Among 11 crystals that contain beryllium, the aim is a minimum optical phonon frequency of 61.25 cm⁻¹ (tolerance 5.00 cm⁻¹). Candidates are calculated one by one using PBEsol in GPAW 26.7.0. Previous calculations provide the following values of bulk modulus for the candidates:

\begin{tabular}{lrr}
\hline
candidate & structure & bulk modulus (GPa) \\
\hline
MgZn2BeTe4 & P3m1 & 47.82 \\
ZnBeS2 & P3m1 & 85.90 \\
BeCoNiGe & F-43m & 204.88 \\
ZnBeS2 & P6\_3mc & 85.82 \\
Zn3BeS4 & P3m1 & 82.09 \\
ZnBeS2 & P-4m2 & 87.86 \\
LiBeCuIr & F-43m & 156.61 \\
BeCd2Te2S & I-4m2 & 53.78 \\
BeAg2PbS4 & I-42m & 66.66 \\
Be3CdSe3S & R3m & 74.41 \\
BeCuS2 & P-4m2 & 94.24 \\
\hline
\end{tabular}

Prior data on crystals that contain beryllium link a higher bulk modulus with a higher minimum optical phonon frequency in most cases. This relation directs the search. First, BeAg2PbS4 is calculated, yielding 45.28 cm⁻¹. This is too low, so a crystal with a higher bulk modulus follows: Zn3BeS4, with 82.09 GPa. It gives 59.27 cm⁻¹. No further candidates need to be examined, since this crystal meets the tolerance.